# Target volume per atom of TiIr3 (Cu3Au type): determination of the pressure

At which pressure does the volume per atom of TiIr3 (Cu3Au type) reach 14.009 Å³, within 0.020 Å³? Calculations with TPSS in VASP answer this. Calculations are available only at 0, 2, 4, 6 and 8 GPa.

The search begins at 4 GPa, giving 14.169 Å³. Because pressure lowers the volume per atom, a value that is too high calls for a move to 6 GPa. That setting gives 14.085 Å³. A linear estimate from the last two runs puts the target near 7.8 GPa. The closest setting available is 8 GPa, which gives 14.005 Å³. This meets the target within the tolerance, and no further runs are needed.